## Searching among films with (0001) faces for a crystal with a chosen ionisation energy

This search looks among 10 films with (0001) faces for an ionisation energy of 5.136 eV within 0.100 eV. Each candidate is calculated in turn with PBEsol in GPAW.

From earlier calculations, mean nearest-neighbour distance is already known for each candidate:

```
candidate        crystal structure                               film  mean nearest-neighbour distance (Å)
YOF(0001)                     R-3m                              6.3 Å                               2.2672
Si3F(0001)                       –   10 Å, H-capped, F at the surface                               1.9844
RbMo3Te3(0001)              P6_3/m                              4.6 Å                               2.7731
Na3Bi(0001)               P6_3/mmc                             14.4 Å                               3.1488
TiZnO3(0001)                   R-3                              4.6 Å                               1.8799
Al2O3(0001)                   R-3c                              6.5 Å                               1.7903
Al2S3(0001)                   R-3c                              8.2 Å                               2.3634
Ge4Br(0001)                      –  13 Å, H-capped, Br at the surface                               2.4010
Al3Ga10C2(0001)                  –            12 Å, Al at the surface                               2.1506
Sb(0001)                      R-3m                              3.7 Å                               2.9268
```

Guiding the choice is a rule from earlier results for films with (0001) faces: as mean nearest-neighbour distance rises, ionisation energy mostly falls. Starting with Al2S3(0001), the calculation gives 7.021 eV. Too high. Next is Sb(0001), whose mean nearest-neighbour distance of 2.9268 Å is larger, with a result of 5.127 eV. Here the result is within the tolerance around the target 5.136 eV, so this is the crystal sought.